Using MACE-MPA-0 in MACE 0.3.16, we vary the biaxial strain in the (001) plane for Zr2VRu3Si3 (Amm2) until its density comes to 7.48 g/cm³, within 0.02 g/cm³. Runs are possible only at the following settings: -2.4, -1.2, 0, +1.2 and +2.4 %.

Starting at +2.4 %, we get 7.30 g/cm³. So far the result is too low, and stretching a crystal usually lowers its density. That points to +1.2 % as the next setting. It gives 7.39 g/cm³. From the last two runs, a linear estimate places the target at about 0.0 %. At 0 %, the nearest available setting, we obtain 7.49 g/cm³. That is within the tolerance, which ends the search after three runs.

All of the runs mentioned so far are collected below in the order they were made.

| strain (%) | density (g/cm³) |
|---|---|
| 2.4 | 7.30 |
| 1.2 | 7.39 |
| 0 | 7.49 |